At which shear strain between [0001] and [11-20] the minimum direct gap of AlAs (wurtzite) comes to 1.676 eV, within 0.004 eV, is settled here by calculations with LDA in VASP. Only the settings 0, +1.5, +3 and +4.5 % were available for the runs.

The first run, at +1.5 %, gives 1.710 eV. The value is too high. Which way to move is not yet known from one run, so +4.5 % is tried next and gives 1.640 eV. Linear estimation from the last two runs gives about +3.0 %. Of the available settings, +3 % lies nearest, and it yields 1.678 eV. With this value inside the tolerance, the search is complete after three runs.

In the table below, the runs described above appear in the order in which they were carried out.

```
strain (%)  minimum direct gap (eV)
1.5                           1.710
4.5                           1.640
3                             1.678
```